Finding the shear strain between [001] and [110] that gives SiO2 (rutile) the mean nearest-neighbour distance we want

We now use LAMMPS and BKS to find out at what shear strain between [001] and [110] the mean nearest-neighbour distance of SiO2 (rutile) comes to 1.741 Å, allowing a tolerance of 0.001 Å. You cannot pick any setting you like, though. A run can be carried out at 0, +1.5, +3 and +4.5 % only.

Starting at 0 %, we obtain 1.754 Å. Our first run sat at one end of the range of settings, and the value it gave was too high. The only way forward is towards the other end, so we try +1.5 % next and obtain 1.748 Å.

If we draw a straight line through the last two results, it meets the target at roughly +3.2 %. We therefore run at +3 %, the closest available setting, and get 1.741 Å. The result is close enough to the target value of 1.741 Å, so no further runs are needed.